We look for the biaxial strain in the (0001) plane at which Zn8Se3S5 (P3m1) has a volume per atom of 20.52 Å³, within 0.06 Å³, and run PBEsol calculations in VASP to find it. Only -2, -1, 0, +1 and +2 % are available as settings for the runs.

We begin with −1 %, which gives 20.12 Å³. With the value too low, we turn to 0 %, because stretching a crystal usually gives it more volume. This run gives 20.40 Å³. The direction is right but the step falls short. A run at +2 % gives 20.96 Å³. The runs at 0 % and +2 % enclose the target, so we pick +1 % between them and obtain 20.68 Å³. No setting reaches 20.52 Å³ within the tolerance. The target lies between the results for 0 % and +1 %, but neither comes close enough. The closest is 0 %, with 20.40 Å³. A straight line between the two results reaches 20.52 Å³ at about +0.4 %.